## Candidates from crystals that contain sulfur with a target density

One candidate at a time, the density of 12 crystals that contain sulfur is calculated with MACE-MPA-0 in MACE 0.3.16 until one comes to 6.344 g/cm³, within 0.100 g/cm³. Each candidate's mean atomic mass is available in advance, as listed here.

| candidate | mean atomic mass (u) |
|---|---|
| VWSn2S8 (C2/m) | 61 |
| Zn3HgS4 (P-43m) | 66 |
| CaBe6CdS8 (P-42m) | 29 |
| Ta3Fe3S8 (R-3m) | 69 |
| PtGe3Se2S2 (Imm2) | 79 |
| SnS (rock salt) | 75 |
| Zn5CdS6 (P3m1) | 53 |
| Na2Bi2SO3 (Imm2) | 68 |
| BaFe2S3 (Cmcm) | 58 |
| MgZn3S4 (Cm) | 44 |
| ZrS2 (P4_2/nmc) | 52 |
| ZnSnS2 (Pm) | 62 |

In earlier results for crystals that contain sulfur, the density is mostly higher when the mean atomic mass is higher. This is used to choose the next candidate.

1. Starting with SnS gives a density of 4.979 g/cm³.
2. The result falls short of the target. Next is a crystal with a higher mean atomic mass, PtGe3Se2S2 (79 u), which gives 6.415 g/cm³.

This crystal meets the criterion, so no further candidates are checked.